At what share of In replaced by Ga does the Young's modulus of InN (wurtzite) reach 163 GPa, to within 6 GPa? We answer this with calculations using PBEsol in VASP 6.6.1. The calculations can be carried out only at the following settings: 0, 25, 50, 75 and 100 %.

Starting at 75 %, the result is 224 GPa. The value is above the target. One run alone does not show the direction to move in, so we try 100 % next and obtain 272 GPa. From a linear estimate, about 43 % should hit the target. The closest available setting is 50 %, and its result is 192 GPa. The straight line through the last pair of points crosses the target at about 32 %, so the next run is at 25 %, the nearest setting. It yields 163 GPa. This lies within the tolerance, so we are finished after four runs.